At which biaxial strain in the (110) plane does the in-plane stress of Zr3Au (Pm-3n) reach 3.67 GPa, within 0.40 GPa? This is answered here by calculations with PET-OMat-S in UPET. For reference, the available settings are -2, -1, +1 and +2 %, and no others.

We begin at +1 %, which gives 1.94 GPa.

The value so far is too low. Since more stretching needs more tensile stress, the next run moves to +2 %, which gives 3.78 GPa. This falls within the tolerance, so the search is complete.